### A target ionisation energy among films that contain arsenic

Calculations with PBEsol in GPAW are run on one candidate at a time to find which of 13 films that contain arsenic has an ionisation energy of 4.98 eV, within 0.03 eV.

For each candidate, the band gap is already available from earlier calculations and is collected in the table that follows.

```
candidate,crystal structure,film,band gap (eV)
Mg2AsCl(11-20),R3m,4.4 Å,1.66
Al5AsP4(100),I-4,17.4 Å,0.48
AlAs(110),zinc blende,12.0 Å,0.91
Al2AsP(11-20),R3m,13.8 Å,0.80
GaAlAs2(010),Pmc2_1,13.8 Å,1.20
Ga3SbAs2(100),Imm2,8.3 Å,0.82
Ga5Sb4As(100),I-4,9.5 Å,0.84
Al5As4P(010),Cm,4.0 Å,1.91
InBAsP(11-20),P3m1,3.7 Å,1.01
In3As2N(100),Imm2,4.0 Å,1.55
AlGa2As3(010),Cm,18.1 Å,0.82
CdSnAs2(11-20),R-3m,4.0 Å,1.12
Al3AsP2(11-20),P3m1,3.9 Å,2.07
```

For films that contain arsenic, earlier results show that the band gap and the ionisation energy mostly rise together, with a larger band gap usually meaning a higher ionisation energy. This pattern guided which candidates were tried.

A first calculation, for In3As2N(100), returns 5.28 eV.

Being above the target, this calls for a smaller band gap. The next candidate is therefore CdSnAs2(11-20), whose band gap of 1.12 eV leads to 5.09 eV.

The last two results, joined by a straight line, point to a band gap of about 0.87 eV. Since Ga5Sb4As(100) comes nearest among those left, with 0.84 eV, it is calculated next and gives 4.96 eV.

That result matches the target of 4.98 eV, so this crystal is the one that was sought.